Searching crystals of space group R3m for a target maximum zone-centre phonon frequency without LO shift

We are looking among 16 crystals of space group R3m for one with a maximum zone-centre phonon frequency without LO shift of 698.25 cm⁻¹, give or take 20.00 cm⁻¹. Candidates are calculated one by one with MACE-MPA-0 in MACE.

Here is the bulk modulus of each candidate, taken from earlier calculations:

| candidate | bulk modulus (GPa) |
|---|---|
| SiGe9 | 74.8 |
| LuScO3 | 153.2 |
| Si2GeSn2 | 55.9 |
| HfNbAl4C5 | 206.9 |
| Zr2MnCoSe2 | 162.0 |
| Zn4Te2SeS | 47.0 |
| LaLuBiP | 67.3 |
| Be3HgTe2S2 | 54.9 |
| TaVSiC | 176.1 |
| Ge2SnC | 91.8 |
| Pb4TeSeS2 | 44.1 |
| Al2Ga3SbAs4 | 64.4 |
| TiSiC2 | 158.4 |
| Zn6CdTe5Se2 | 45.0 |
| Al4Ga3As7 | 76.2 |
| Ti2NbVN4 | 253.7 |

Earlier work on crystals of space group R3m gives a useful rule of thumb: higher bulk modulus, mostly higher maximum zone-centre phonon frequency without LO shift. That is what steers the next pick.

1. First up is Al4Ga3As7, with a maximum zone-centre phonon frequency without LO shift of 343.75 cm⁻¹.
2. That is too low, so we move to a crystal with a higher bulk modulus: HfNbAl4C5, at 206.9 GPa. It gives 691.87 cm⁻¹.

The search is done, since this crystal is the match. Total: two runs.